Goal: find among 10 crystals that contain chromium a crystal whose maximum zone-centre phonon frequency without LO shift is 709.1 cm⁻¹, within 20.0 cm⁻¹. Each candidate was calculated separately with PBEsol in VASP. The volume per atom of each candidate was already known from earlier calculations and is listed below.

| candidate | structure | volume per atom (Å³) |
|---|---|---|
| Cr3Sn | Pm-3n | 13.240 |
| CrNiSe2 | P-3m1 | 15.544 |
| CrSi2 | P6_422 | 11.588 |
| Cr2C | CdI2 type | 9.519 |
| CrMoN2 | P-3m1 | 8.867 |
| VCrSe2 | P-3m1 | 16.562 |
| TiCrN | P3m1 | 10.595 |
| CrP2 | P6/mmm | 12.532 |
| CrFeSe2 | P-3m1 | 16.102 |
| Cr6InSi | Pm-3 | 12.275 |

We used a trend from earlier results for crystals that contain chromium: those with a larger volume per atom mostly have a lower maximum zone-centre phonon frequency without LO shift. For VCrSe2, the first candidate, the result was 233.6 cm⁻¹. This was too low, so a crystal with a smaller volume per atom came next: TiCrN, whose volume per atom is 10.595 Å³. It gave 641.9 cm⁻¹. Joining the last two results by a straight line gave a volume per atom of about 9.613 Å³. We took Cr2C, the nearest remaining candidate at 9.519 Å³, and got 716.6 cm⁻¹. This was the crystal we were looking for, so the search ended after three runs.